### Setting the volume per atom of LiSbO2 (P4mm) with the strain along [110] under uniaxial stress: a worked example

Which strain along [110] under uniaxial stress gives LiSbO2 (P4mm) a volume per atom of 14.55 Å³? We accept any result within 0.01 Å³. To find out, we run rev-vdW-DF2 calculations in VASP. Only the following settings can be chosen for a run: -1.6, -0.8, 0, +0.8 and +1.6 %.

At -1.6 %, the first calculation yields 14.69 Å³. The first run sat at one end of the range of settings, and its result came out too high. That leaves settings on one side only. The next run, at 0 %, gives 14.61 Å³. We are getting closer. To reach the target, we go further, to +0.8 %. This yields 14.58 Å³. Let us use a straight line through the last two results. It suggests about +1.60 %. The closest setting we can run is +1.6 %. The result there is 14.55 Å³. This value lies within the tolerance. The search ends after four runs.